### Share of S replaced by Se as a control on the lattice parameter b of NbPtSnS6 (single layer)

We ask at which share of S replaced by Se the lattice parameter b of NbPtSnS6 (single layer) reaches 18.40 Å, within 0.03 Å, and answer with PBEsol calculations in GPAW. We restrict the search to 0, 33.3, 66.7, 83.3 and 100 %, since these are the only settings at which a run is possible.

We begin at 0 %, which gives 17.99 Å. Our first choice is the setting at one end of the range, and the result is too low. Only one side is left to search. We continue with 33.3 %, which gives 18.10 Å. That brings us closer without reaching the target. We go further, to 66.7 %, which gives 18.29 Å. We fit a straight line to the last two runs and read off about 86 %. The run at 83.3 %, nearest to that, gives 18.39 Å. With this value inside the tolerance, the search is complete after four runs.